The question here was which of the 11 crystals that contain tin reaches a shear modulus of 16.5 GPa to within 3.0 GPa. I used PBE in VASP 6.6.1 and calculated the candidates one after the other.

From earlier calculations, I already knew the mean nearest-neighbour distance of each candidate. These values are listed here:

```
candidate  structure  mean nearest-neighbour distance (Å)
HfGeSn2O8       Immm                               1.9958
CdSnO3           R-3                               2.1185
LaSn2Pb       P4/mmm                               3.4436
SiSnN2O           Cc                               1.7489
NaLaSn2O6     P4/mmm                               2.1983
La2SnPbO6        R-3                               2.2069
HfSnO4          Cmmm                               2.0928
Li2AgSn      Heusler                               2.8271
Na2Sn2O3        R-3m                               2.2853
Si6SnC           R3m                               2.1778
SiGeSn2O8       Pmmm                               1.9022
```

Since earlier results for crystals that contain tin show that a larger mean nearest-neighbour distance mostly means a lower shear modulus, I used the mean nearest-neighbour distance to decide where to look next.

The first candidate I calculated was SiSnN2O, and its shear modulus came out as 49.4 GPa. This was too high, so I chose a crystal with a larger mean nearest-neighbour distance next: Na2Sn2O3, whose mean nearest-neighbour distance is 2.2853 Å. It gave 22.3 GPa. Because the result was too high, I looked for a larger mean nearest-neighbour distance and chose Li2AgSn at 2.8271 Å. I got 17.7 GPa. So this is the crystal I was searching for, and I stopped at this point.